**Searching crystals of space group I4/mmm for a given volume per atom**

This page records a search among 12 crystals of space group I4/mmm for a volume per atom of 10.441 Å³ (tolerance 0.600 Å³). Each candidate was calculated individually with PBE+rVV10L as implemented in VASP.

The known mean atomic masses of the candidates are as follows.

```
candidate	mean atomic mass (u)
Sc2InN3	41.1
Hf2Au	184.7
Fe	55.8
Sc2AlN3	26.5
Sn4As	110.0
NbPd3	103.0
TaAl3	65.5
Al2Ga	41.2
WSi2	80.0
NbGa3	75.5
Bi4As	182.2
WAs2	111.2
```

Among crystals of space group I4/mmm, a higher mean atomic mass has in earlier results mostly gone together with a larger volume per atom, and the search makes use of this. A first calculation on Al2Ga yields 16.867 Å³. To lower the result, a candidate with a lower mean atomic mass is needed. Sc2AlN3, at 26.5 u, gives 10.595 Å³. The result falls within the tolerance, so this crystal is the one that was looked for, and the search ends after two runs.